## Share of La replaced by Li as a control on the formation energy of La3Si2 (P4/mbm)

This search looks for the share of La replaced by Li that brings the formation energy of La3Si2 (P4/mbm) to -0.2340 eV/atom within 0.0200 eV/atom. All runs use PBE in SIESTA. Runs are possible at 0, 16.7, 50 and 83.3 % only, so the answer has to be one of these settings.

At 83.3 %, the first run yields -0.1371 eV/atom.

Starting at the edge of the range produced a result that was too high. The search therefore continues on the one remaining side with 50 %, for which the calculation gives -0.2338 eV/atom. That result lies close enough to -0.2340 eV/atom, so no further run is needed.